This section identifies which of 15 crystals that contain tin has an elastic constant C33 of 319.6 GPa, within 8.0 GPa. We calculated candidates one by one with PBEsol in the unnamed code. The candidates and their mean nearest-neighbour distance, taken from earlier calculations, are given below.

| candidate | mean nearest-neighbour distance (Å) |
|---|---|
| In2SnTe (I-42d) | 2.82 |
| PtSn3SeS7 (R3m) | 2.47 |
| Ir3Sn2S2 (R-3m) | 2.45 |
| InCu6Sn (P-6m2) | 2.59 |
| CdSn4S5 (I4) | 2.74 |
| AuPdSnSb (P3m1) | 2.75 |
| MgSn2P2 (R-3m) | 2.68 |
| MgCdSn2P4 (I-4) | 2.52 |
| Ba4Zr3SnO12 (P4/mmm) | 2.25 |
| BaCuSn3 (I4mm) | 2.82 |
| Sn2TeS3 (R-3m) | 2.64 |
| NiIrSn4 (P4/mmm) | 2.70 |
| MnNiSn (P6_3/mmc) | 2.55 |
| Sn4Te3Se (R3m) | 2.97 |
| Co2AuSn (P4/mmm) | 2.66 |

For crystals that contain tin, earlier results show that the elastic constant C33 is mostly lower where the mean nearest-neighbour distance is larger. The search made use of this.

The first calculation, for Sn4Te3Se, gives 50.9 GPa. To raise the result, we chose Ir3Sn2S2, whose mean nearest-neighbour distance is smaller (2.45 Å). This gives 235.0 GPa. The value is too low. The next candidate, Ba4Zr3SnO12, has a smaller mean nearest-neighbour distance of 2.25 Å and gives 315.7 GPa. The result lies within the tolerance. This crystal is the one sought for a target of 319.6 GPa, found after three runs.